The task is to find, among 13 crystals that contain zirconium, the one with a formation energy of -1.2485 eV/atom within 0.0700 eV/atom. Calculations with PBE+D3(BJ) in VASP treat the candidates one by one. The following table gives the mean nearest-neighbour distance of each candidate from earlier calculations.

| candidate | mean nearest-neighbour distance (Å) |
|---|---|
| ZrTiTaNbS8 (P2/m) | 2.457 |
| ZrHfTeS3 (Cm) | 2.587 |
| ZrVS4 (P-3m1) | 2.460 |
| ZrW3Se7S (P3m1) | 2.553 |
| ZrSnO4 (P-3m1) | 2.118 |
| ZrMoTe4 (Pmn2_1) | 2.774 |
| Zr3Se4S2 (C2/m) | 2.611 |
| ZrBrN (Pmmn) | 2.345 |
| ZrHf3Te4S4 (Cm) | 2.647 |
| ZrHfTi2O8 (Pmm2) | 1.984 |
| ZrBr3Cl (P1) | 2.506 |
| ZrHf3Te4Se3S (Cm) | 2.701 |
| ZrTa2PtSe8 (C2) | 2.562 |

The search relies on a trend from earlier results for crystals that contain zirconium: where the mean nearest-neighbour distance is larger, the formation energy is mostly higher as well.

ZrTiTaNbS8 comes first and gives -1.3211 eV/atom.

The result falls short of the target. The search moves to a larger mean nearest-neighbour distance and takes ZrVS4 (2.460 Å), which gives -1.2304 eV/atom.

This crystal meets the target of -1.2485 eV/atom, so no further candidate follows.